# HfPtS4 (P2/m): reaching a target volume per atom by varying the biaxial strain in the (100) plane

Here I looked for the biaxial strain in the (100) plane that gives HfPtS4 (P2/m) a volume per atom of 20.29 Å³, allowing a deviation of 0.07 Å³. All runs used r2SCAN+D3(BJ) in VASP 6.6.1. Keep in mind that we can only run the calculations at -1.5, 0, +1.5 and +3 %, so the answer has to be one of those settings.

Starting at +1.5 %, the value is 20.82 Å³.

The current result is too high, and stretching a crystal usually gives it more volume. Putting those two together, the next setting to try was -1.5 %. It gave 20.12 Å³.

Between -1.5 % and +1.5 % lies the target, and 0 % lies between them as well. At 0 % the value is 20.48 Å³.

Between -1.5 % and 0 % there is no setting left to try, and neither result is within the tolerance of the target. The target, 20.29 Å³, lies between them. The nearest result is that of -1.5 %, 20.12 Å³, and a linear interpolation puts the crossing at about -0.8 %.